We now use VASP and PBE+D3(BJ) to find out at what biaxial strain in the (0001) plane the volume per atom of Mo4Se3S5 (P3m1) comes to 18.12 Å³, allowing a tolerance of 0.07 Å³. You cannot pick any setting you like, though. A run can be carried out at -2.4, -1.2, 0, +1.2 and +2.4 % only.

Starting at -1.2 %, we obtain 17.81 Å³. With the value currently too low, we can use the fact that stretching a crystal usually gives it more volume. This points us to +1.2 %, which gives 18.52 Å³. Using a linear estimate based on the last two runs, the target should lie at about -0.2 %. We try 0 %, the nearest available setting, which gives 18.16 Å³. That falls within the tolerance, and the search is complete.